The task is to find the pressure at which ZrO2 (Pca2_1) has a band gap of 4.48 eV, within 0.01 eV. The runs use r2SCAN in the unnamed plane-wave code. Only the following settings are available: -1, 0, 3 and 7 GPa.

Start at -1 GPa. Result: 4.39 eV. A value that is too low at an end setting leaves one direction open. The search takes that direction. 3 GPa gives 4.43 eV. A straight line through the last two runs reaches the target at about 8.0 GPa. The nearest available setting is 7 GPa. It gives 4.48 eV. The target was 4.48 eV. This result is within the tolerance, so the search ends.